Among 10 films that contain scandium, we looked for one with an ionisation energy of 7.6 eV, within 0.1 eV. The ionisation energy was calculated with RPBE in SIESTA 5.4.2, candidate by candidate. The geometries came from an earlier relaxation with PBEsol.

The table shows the band gap of the candidates, as found in earlier calculations.

| candidate | crystal structure | film | band gap (eV) |
|---|---|---|---|
| NaScO2(11-20) | R-3m | 4.7 Å | 2.7 |
| YSc2InN4(100) | I-4m2 | 11.5 Å | 1.1 |
| YSc2N3(110) | I4/mmm | 4.6 Å | 0.4 |
| MgScGaO4(11-20) | R3m | 4.9 Å | 3.3 |
| ScInN2(010) | Pna2_1 | 3.5 Å | 2.0 |
| ScN(110) | rock salt | 9.5 Å | 0.4 |
| Sc2AlN3(010) | C2/c | 13.9 Å | 0.5 |
| YScN2(010) | C2/m | 5.0 Å | 0.2 |
| ScGaInN3(11-20) | P3m1 | 9.5 Å | 0.2 |
| ScPO4(110) | I4_1/amd | 4.7 Å | 4.1 |

For films that contain scandium, earlier data linked band gap and ionisation energy. A larger band gap mostly came with a higher ionisation energy. That guided which candidate we tried. The first candidate was ScGaInN3(11-20). Its ionisation energy came out as 4.1 eV. This was too low. We picked MgScGaO4(11-20), with a larger band gap of 3.3 eV. The result was 5.3 eV. The result was below the target. We chose ScPO4(110), whose band gap was larger at 4.1 eV. It gave 7.6 eV. This crystal met the target of 7.6 eV. The search ended.